Our aim was to find a candidate among 10 crystals that contain nitrogen with a band gap within 0.1 eV of 0.7 eV. The calculations were done one crystal at a time in the unnamed plane-wave code with PBEsol.

We already have the mean atomic mass for all candidates. It is given in the following table.

```
candidate,mean atomic mass (u)
Ga3AlN4 (Pm),36.52
GaN (NiAs type),41.87
Zn2SbN3 (Cmc2_1),49.09
HgC2S2N2 (C2/m),45.25
YN (NiAs type),51.46
LaTiO2N (Pmma),46.56
GaInN2 (P3m1),53.14
LaN (P4/nmm),76.46
Li2CN2 (I4/mmm),10.78
SrTaNO2 (Ama2),62.91
```

For crystals that contain nitrogen, a higher mean atomic mass usually goes along with a smaller band gap, based on earlier results. This helped us choose the next candidate.

We started with YN, which gives 0.0 eV. Since this is too low, the next candidate should have a lower mean atomic mass. We chose GaN (41.87 u) and got 1.2 eV. A linear estimate based on the last two results gives a mean atomic mass of about 45.87 u. Of the remaining crystals, HgC2S2N2 is closest at 45.25 u, and its result is 2.2 eV. This goes against the rule of thumb: HgC2S2N2 takes us further from the target. Clearly the mean atomic mass does not decide everything, so we continued. For Zn2SbN3, chosen for its higher mean atomic mass of 49.09 u after a result that was too high, the calculation gives 0.2 eV. The value is below the target, so we picked LaTiO2N, which has a lower mean atomic mass (46.56 u). Its result is 0.7 eV. Since this is within the tolerance of the target, we can stop here.